**Searching crystals that contain titanium for a given density**

Out of 15 crystals that contain titanium, which one has a density of 2.509 g/cm³, to within 0.300 g/cm³? I calculated the candidates one by one with PBE in CP2K.

For each candidate, the known mean atomic mass is given in the following table.

```json
[
  {"candidate": "Ti3SiO8", "structure": "C2/m", "mean atomic mass (u)": 24.97},
  {"candidate": "TiTaC2", "structure": "R-3m", "mean atomic mass (u)": 63.21},
  {"candidate": "TiHgB2O6", "structure": "R-3", "mean atomic mass (u)": 36.61},
  {"candidate": "Hf3TiN4", "structure": "Pm-3m", "mean atomic mass (u)": 79.92},
  {"candidate": "Zr2HfTiPb4O12", "structure": "Amm2", "mean atomic mass (u)": 71.48},
  {"candidate": "TiSi3O8", "structure": "Immm", "mean atomic mass (u)": 21.68},
  {"candidate": "ZrTiPb2O6", "structure": "Imm2", "mean atomic mass (u)": 64.95},
  {"candidate": "Ti2TaNbSi4", "structure": "Pmmm", "mean atomic mass (u)": 60.24},
  {"candidate": "Ti3VSi3Ge", "structure": "Pm", "mean atomic mass (u)": 43.93},
  {"candidate": "TiSnO4", "structure": "Pmma", "mean atomic mass (u)": 38.43},
  {"candidate": "BaSr2Ti3O9", "structure": "P4/mmm", "mean atomic mass (u)": 40.01},
  {"candidate": "TiSiN2O", "structure": "Cc", "mean atomic mass (u)": 23.99},
  {"candidate": "Ti3Si3N8", "structure": "Pm", "mean atomic mass (u)": 24.28},
  {"candidate": "ZrHfTiGeO8", "structure": "I-4", "mean atomic mass (u)": 43.18},
  {"candidate": "TiAlC2", "structure": "P4/mmm", "mean atomic mass (u)": 24.72}
]
```

Among crystals that contain titanium, the earlier results show a trend: a higher mean atomic mass mostly comes with a higher density. This tells us where to look.

The first candidate is TiAlC2, with a density of 4.109 g/cm³. The value is above the target. A crystal with a lower mean atomic mass is needed, so I took TiSiN2O (mean atomic mass of 23.99 u), and it gives 2.772 g/cm³. This crystal matches the target within tolerance, which ends the search.